The task is to find the strain along [0001] under uniaxial stress that brings the volume per atom of ZrHfWC (P-6m2) to 16.17 Å³, within 0.02 Å³, with r2SCAN calculations in VASP 6.6.1. Calculations are available only at -3, -2, -1 and 0 %.

The search starts at -1 %, which gives 16.28 Å³.

The result is too high, and because stretching a crystal usually gives it more volume, the search moves to -3 %, where the value is 16.12 Å³.

A linear estimate from the last two runs puts the target near -2.4 %. The closest setting available is -2 %, which gives 16.20 Å³.

Between the neighbouring settings -3 % and -2 % the value passes through the target of 16.17 Å³, but neither result is within the tolerance. Of the two, -2 % comes closest, with 16.20 Å³. Interpolating linearly, the target would be reached near -2.4 %.